### Locating a prescribed minimum direct gap among crystals of space group R3

Task: among 11 crystals of space group R3, find one with a minimum direct gap of 3.6 eV (tolerance 0.2 eV). Method: r2SCAN, in the unnamed plane-wave code, one candidate per run. For each candidate, the mean nearest-neighbour distance is already available from earlier calculations:

| candidate | mean nearest-neighbour distance (Å) |
|---|---|
| LuAl3O6 | 1.8966 |
| LiTa2AgS6 | 2.3595 |
| MgSc2HfO6 | 2.0476 |
| NaZr2BiO6 | 2.1159 |
| Ti2ZnGeO6 | 1.9211 |
| LiTa2AgSe6 | 2.4808 |
| Si13Sn | 2.3669 |
| ScGa3O6 | 1.9404 |
| Al3InO6 | 1.8921 |
| LiTa2AgO6 | 1.9927 |
| LiNbSbHO6 | 1.7448 |

The choice is guided by earlier results for crystals of space group R3, in which those with a larger mean nearest-neighbour distance mostly have a smaller minimum direct gap.

1. For ScGa3O6, the first candidate, the minimum direct gap is 4.3 eV.
2. Since the last result is too high, the next candidate has a larger mean nearest-neighbour distance: MgSc2HfO6, at 2.0476 Å, giving 5.2 eV.
3. The result for MgSc2HfO6 moved away from the target, against the rule of thumb. So mean nearest-neighbour distance is not all that counts. The search continues. Since the last result is too high, the next candidate has a larger mean nearest-neighbour distance: LiTa2AgS6, at 2.3595 Å, giving 1.2 eV.
4. Linear estimate from the last two results: mean nearest-neighbour distance about 2.1724 Å. Closest remaining candidate: NaZr2BiO6, at 2.1159 Å. Result: 3.7 eV.

This crystal is the one sought, and the search ends.